This search concerns Mn2FeSnC (P4/mmm): which pressure gives a volume per atom of 11.67 Å³, within 0.02 Å³? Each run is a SevenNet-0 calculation in SevenNet. We can only run the calculations at 0, 2, 4 and 8 GPa.

First setting: 2 GPa. Result: 11.79 Å³. The value so far is too high. Since pressure lowers the volume per atom, we move to 4 GPa, which gives 11.67 Å³. That result is close enough to the target of 11.67 Å³, and we stop after two runs.